To find the pressure that gives K5NaSe3 (P-62m) a mean nearest-neighbour distance of 3.0261 Å (within 0.0070 Å), we ran a series of PBE calculations in GPAW. For this question, the choice is limited to 0, 1.5, 3 and 6 GPa, since those are the only settings at which runs are possible.

A first calculation at 1.5 GPa returns 3.0395 Å. The current value is too high, and pressure usually brings the atoms closer together. This points to 3 GPa as the next setting. The run gives 3.0030 Å. The target of 3.0261 Å is bracketed by 1.5 GPa and 3 GPa, two neighbouring settings, and no available setting hits it within the tolerance. We report 1.5 GPa as the closest, at 3.0395 Å. Drawing a straight line between the two results gives a crossing at about 2.1 GPa.